To find the pressure at which the volume per atom of ZrHf4N5 (R-3m) is 10.904 Å³, within 0.030 Å³, I ran a series of calculations with PBEsol in VASP. I should add that I can only run the calculations at 0, 5, 10 and 15 GPa and at nothing in between.

I started at 0 GPa and got 11.419 Å³. The value so far was too high, and since pressure lowers the volume per atom, the next setting had to lie on the side that corrects this. I chose 5 GPa, which gave 11.229 Å³. A straight line through the last two runs reaches the target at about 13.6 GPa, and the nearest setting available is 15 GPa, which gave 10.891 Å³. Since this lies within the tolerance, the search was complete after three runs.